### Screening crystals that contain zirconium for a crystal with a given minimum direct gap

We search 11 crystals that contain zirconium for a minimum direct gap of 2.103 eV, within 0.030 eV, running HSE06@PBE in GPAW for one candidate at a time. Structural relaxation was done beforehand, with rev-vdW-DF2.

For each candidate, the mean atomic mass is known in advance:

```
candidate           mean atomic mass (u)
Zr3Hf2Se3S7 (P3m1)                 72.80
ZrZnGe2O5 (P3m1)                   42.43
ZrPtS4 (P2/m)                      69.09
ZrPtS4 (P-3m1)                     69.09
ZrS2 (CdI2 type)                   51.78
Zr3Se5S (P3m1)                     77.84
ZrPtSe3S (Pm)                      92.55
ZrGeTe4 (Cmc2_1)                  112.38
ZrSnSe2S2 (P3m1)                   72.00
ZrHfSe4 (P-3m1)                    97.60
ZrPtSe2S2 (Pm)                     84.73
```

Earlier results for crystals that contain zirconium show that those with a higher mean atomic mass mostly have a smaller minimum direct gap. We use this to guide the choice.

First up is ZrPtSe3S, which gives 1.232 eV. The result is below the target, which points to a crystal with a lower mean atomic mass. For ZrPtS4 (P2/m), with a mean atomic mass of 69.09 u, the value obtained is 1.672 eV. Drawing a straight line through the two latest results gives a mean atomic mass of about 46.11 u. We take ZrZnGe2O5, at 42.43 u the closest of those left, and get 2.088 eV. That matches the target within the tolerance. This crystal is the one we were looking for.